# Tuning the band gap of GaSe (P-6m2) by biaxial strain in the (0001) plane

Which biaxial strain in the (0001) plane brings the band gap of GaSe (P-6m2) to 0.47 eV, within 0.04 eV? PBE+D3(BJ) calculations in VASP 6.6.1 are made at several settings to find out. The available settings are limited to 0, +1.2, +2.4 and +3.6 %.

The search starts at 0 %, which gives 0.78 eV.

The starting setting lay at the limit of the range, and its value exceeded the target. All remaining candidates lay on one side of it. +1.2 % was tried next and gave 0.50 eV. This is within the tolerance. The search ends after two runs.